Here we have 11 crystals that contain tellurium, and we want the one whose effective hole mass is 0.47 mₑ, within 0.01 mₑ. We'll compute effective hole mass candidate by candidate with LAK in VASP 6.6.1. All structures had already been relaxed with PBEsol before these calculations. The table below collects the band gap of the candidates, as found in earlier calculations.

| candidate | structure | band gap (eV) |
|---|---|---|
| Ge4PbTe3Se2 | Cm | 0.454 |
| MgPb4TeSe4 | R3m | 0.966 |
| GaCuTe2 | I-42d | 1.001 |
| Cd6TeS5 | P3m1 | 0.324 |
| Rb2TeBr3Cl3 | R3m | 2.450 |
| Y2Pd2SiTe | R3m | 0.398 |
| Zn5TeS4 | I-4m2 | 1.931 |
| CdPb3Te4 | R-3m | 0.581 |
| Al2CdTe2Se2 | C2 | 2.352 |
| CdPb5Te6 | C2/m | 0.543 |
| Zn6TeS5 | P3m1 | 1.000 |

For crystals that contain tellurium, a larger band gap has mostly gone with a larger effective hole mass in earlier results, so that's a useful guide here.

1. We begin with Cd6TeS5 and get an effective hole mass of 0.33 mₑ.
2. This is too low. A crystal with a larger band gap is next. This is CdPb3Te4, with a band gap of 0.581 eV. It gives 0.23 mₑ.
3. So CdPb3Te4 took us further from the target, even though band gap said otherwise. Band gap is only a rough guide, and the search continues. Since the result is below the target, we pick GaCuTe2 with its larger band gap of 1.001 eV. That gives 0.19 mₑ.
4. So GaCuTe2 took us further from the target, even though band gap said otherwise. Band gap is only a rough guide, and the search continues. Since the result is below the target, we pick Zn5TeS4 with its larger band gap of 1.931 eV. That gives 0.47 mₑ.

So the search stops here: this crystal is the one, found after four runs.